Density of Sb (R-3m) as a function of pressure

The question is at which pressure the density of Sb (R-3m) reaches 7.275 g/cm³, within 0.030 g/cm³. I answered it with PBE+D3(BJ) calculations in CP2K 2026.2. Any run would have to use one of 0, 1.5, 3 and 4.5 GPa.

I started at 0 GPa. That gives 6.675 g/cm³.
Right now the value is too low. Since pressure raises the density, I moved to 3 GPa. The value there is 7.091 g/cm³.
The linear estimate from the last two runs is about 4.3 GPa. I used 4.5 GPa, the closest setting, and got 7.264 g/cm³.
This is close enough to 7.275 g/cm³. The search ends after three runs.